Search for a target phonon-limited resistivity at 300 K among elemental crystals

Calculations with PBEsol in the unnamed plane-wave code are used to identify, among 12 elemental crystals, a crystal with a phonon-limited resistivity at 300 K of 37.69 μΩ cm, within 2.00 μΩ cm. Candidates are taken one at a time.

Earlier calculations give the following values of Drude plasma energy for the candidates.

| candidate | structure | Drude plasma energy (eV) |
|---|---|---|
| Al | hcp | 12.77 |
| Zr | hcp | 4.15 |
| Zr | fcc | 6.90 |
| Sc | hcp | 3.95 |
| Li | bcc | 6.71 |
| Ru | hcp | 8.91 |
| Y | P6_3/mmc | 3.62 |
| Na | hcp | 6.04 |
| Os | hcp | 8.58 |
| Hf | fcc | 6.60 |
| Ir | hcp | 9.37 |
| Lu | hcp | 4.40 |

Among elemental crystals, earlier calculations indicate that those with a higher Drude plasma energy generally have a lower phonon-limited resistivity at 300 K, and the selection was made on this basis. For the first candidate, Na, the phonon-limited resistivity at 300 K comes out as 3.48 μΩ cm. To raise the result, a candidate with a lower Drude plasma energy is selected: Y (3.62 eV), giving 50.90 μΩ cm. A linear estimate from the last two results places the target near a Drude plasma energy of 4.29 eV. The closest remaining candidate is Lu (4.40 eV), which gives 38.62 μΩ cm. The target is met by Lu, at 38.62 μΩ cm, after three runs.